The task is to find the pressure at which GaInTeSe (P2/m) has a mean nearest-neighbour distance of 2.8761 Å, give or take 0.0030 Å. We use PBE in VASP and try one setting after another. Only 0, 1, 2 and 3 GPa are available as settings for the runs, and any answer must be chosen from among them.

To get started, we calculate at 0 GPa and obtain 2.9145 Å.

With a value that is too high, we can use what physics tells us to pick the next setting. In this case pressure usually brings the atoms closer together, which points toward 1 GPa, and that setting gives 2.8976 Å.

A linear estimate from the last two runs points to roughly 2.3 GPa. The nearest setting we can use is 2 GPa, which gives 2.8755 Å.

The result lies within the tolerance, which means the search is finished. Reaching 2.8761 Å took three runs.